This section describes a search for the biaxial strain in the (0001) plane that brings the band gap of Si4SnC5 (P3m1) to 0.50 eV, with a tolerance of 0.02 eV. All runs use PBE in VASP. No setting other than -3.6, -2.4, -1.2 and 0 % can be used in a run.

Starting at 0 %, the first result is 0.63 eV. Because the first run was placed at the end of the available range and its value was too high, the search is restricted to the settings on one side. The next run uses −1.2 %, and 0.49 eV is obtained. Since 0.49 eV, obtained at −1.2 %, is within the accepted tolerance, −1.2 % is taken as the result of the search.